We want to find the share of Zn replaced by Ga at which the distance to the site's neighbours of RbZn4As3 (P4/mmm) reaches 2.6013 Å, within 0.0006 Å. To answer this, we run PBE calculations in the unnamed code. We are restricted here to a fixed set of settings, namely 0, 6.25, 12.5 and 25 %.

We begin at 0 %, which gives 2.5971 Å.
Since the first run sat at an extreme setting and gave too low a value, only one direction is left to search. The next run used 6.25 %. It gave 2.5993 Å.
A straight line through the last two runs reaches the target at about 11.9 %. The nearest setting available is 12.5 %, which gives 2.6015 Å.
This is within the tolerance, so the search ends here.